# Searching films that contain magnesium for a target band gap

Here the question is which of 14 films that contain magnesium gives a band gap of 3.1 eV. A deviation of 0.1 eV is allowed. The band gap is calculated candidate by candidate, using PBEsol in VASP 6.6.1.

For each candidate, the mean nearest-neighbour distance has already been calculated. The values are collected below.

| candidate | crystal structure | film | mean nearest-neighbour distance (Å) |
|---|---|---|---|
| MgGaInO4(11-20) | R3m | 5.0 Å | 1.94 |
| MgAg(10-10) | R-3m | 5.2 Å | 2.74 |
| MgZnSe2(10-10) | P6_3mc | 3.5 Å | 2.40 |
| CsMgCl3(10-10) | P6_3/mmc | 6.2 Å | 2.67 |
| MgSe(10-10) | wurtzite | 7.3 Å | 2.50 |
| MgCd2Se3(100) | I-4m2 | 10.7 Å | 2.57 |
| Mg5Ni2Rh3(110) | – | 11 Å, Ni at the surface | 2.57 |
| MgO(11-20) | wurtzite | 13.2 Å | 1.95 |
| Mg4ZnO5(001) | Immm | 7.5 Å | 2.03 |
| MgTaNbO6(100) | P-42_1m | 4.7 Å | 1.88 |
| MgZrSb2(11-20) | R-3m | 4.0 Å | 2.81 |
| MgSc2Ga2(100) | P4/mbm | 3.6 Å | 2.77 |
| Mg3Au(0001) | P6_3/mmc | 8.5 Å | 2.74 |
| MgHf2O5(001) | Cmcm | 5.2 Å | 1.92 |

Among films that contain magnesium, a larger mean nearest-neighbour distance mostly goes with a smaller band gap. Earlier results show this. We use it to pick the next candidate.

The first candidate is Mg4ZnO5(001). Its band gap comes out at 1.5 eV.

The value falls short. So the search moves to a smaller mean nearest-neighbour distance. Next is MgTaNbO6(100), with 1.88 Å. It yields 3.1 eV.

This is the crystal we were looking for.